**Finding a suitable effective hole mass among crystals that contain nitrogen**

The question was which of 10 crystals that contain nitrogen would reach an effective hole mass of 0.9 mₑ, to within 0.1 mₑ. To answer it, the effective hole mass was calculated for one candidate after another with PBE, using GPAW. From earlier calculations, the band gap of every candidate was already known. These values are listed below.

```json
[
  {"candidate": "AlGa2BN4", "structure": "Amm2", "band gap (eV)": 2.287},
  {"candidate": "TiSi5N8", "structure": "R-3m", "band gap (eV)": 0.916},
  {"candidate": "ZrSi2GeN4O2", "structure": "P1", "band gap (eV)": 3.198},
  {"candidate": "YAl2In3N6", "structure": "Cm", "band gap (eV)": 0.891},
  {"candidate": "ZrHfSi2N4O2", "structure": "P1", "band gap (eV)": 2.942},
  {"candidate": "YScAlN3", "structure": "Pmmm", "band gap (eV)": 0.578},
  {"candidate": "ScAl2InN4", "structure": "Aem2", "band gap (eV)": 2.238},
  {"candidate": "Al2PN", "structure": "Pmc2_1", "band gap (eV)": 0.562},
  {"candidate": "HfSi3Ge2N8", "structure": "Cm", "band gap (eV)": 1.442},
  {"candidate": "Si4GePbN8", "structure": "F-43m", "band gap (eV)": 1.785}
]
```

Earlier results for crystals that contain nitrogen showed that those with a larger band gap mostly had a larger effective hole mass, and this was used to guide the choice of candidates. For the first candidate, YScAlN3, the effective hole mass was 0.4 mₑ. To bring the value up, a candidate with a larger band gap was needed. The choice was HfSi3Ge2N8, at 1.442 eV, and its result was 0.6 mₑ. The last two results, joined by a straight line, pointed to a band gap of about 2.738 eV. The next candidate was therefore ZrHfSi2N4O2, with 2.942 eV, and it gave 1.4 mₑ. A linear estimate based on the last two results gave a band gap of about 2.005 eV. The closest remaining candidate, Si4GePbN8 at 1.785 eV, gave 0.8 mₑ. This matched the target of 0.9 mₑ, and the search was stopped.